Sifting through crystals of space group I4/mmm that contain tin for a given mean nearest-neighbour distance

Calculations with r2SCAN in the unnamed plane-wave code are made one candidate at a time, to find which of 14 crystals of space group I4/mmm that contain tin has a mean nearest-neighbour distance of 2.9369 Å, within 0.0200 Å.

The table below lists the mean atomic mass of each candidate, known beforehand.

```
candidate	mean atomic mass (u)
CoAuSn	124.9
Au8Sn	188.3
Sr3Sn2O7	51.0
InCu4Sn2Sb	91.0
Nb4Sn3	104.0
InNiSn	97.4
InAg4Sn2Sb	113.2
InCo4Sn2Sb	88.7
Ni4CuSn2Sb	82.2
Pt2Sn	169.6
Cu2Sn	81.9
InPd4Sn2Sb	112.5
InAu4Sn2Sb	157.7
V2Sn	73.5
```

A useful pattern holds for crystals of space group I4/mmm that contain tin in earlier results: a higher mean atomic mass mostly comes with a larger mean nearest-neighbour distance.

A calculation for InNiSn opens the search and yields 2.7000 Å. To bring the value up, a crystal with a higher mean atomic mass is chosen: InAu4Sn2Sb, at 157.7 u. It gives 2.8203 Å. Below the target, then. Next in line is Au8Sn, chosen for its higher mean atomic mass of 188.3 u, and it gives 2.9194 Å. That matches the target of 2.9369 Å, so this crystal is the one sought.